### BiSbSe3 (single layer): reaching a target electron affinity by varying the biaxial strain in its plane

The question here is at which biaxial strain in its plane the electron affinity of BiSbSe3 (single layer) comes to 5.56 eV, to within 0.02 eV. Calculations with LDA in GPAW are used to find it. The settings open to us are limited to 0, +0.75, +1.5 and +2.25 %, so only these can be considered.

We begin at 0 %, which gives 5.23 eV. Since the first run sat at an extreme setting and gave too low a value, only one direction is left to search. The next run used +1.5 %. It gave 5.46 eV.

If we draw a straight line through the last two results, it meets the target near +2.15 %. We therefore run at +2.25 %, the closest available setting, and obtain 5.56 eV. The result is within the tolerance of the target value, so no further runs are needed. In total the search took three runs.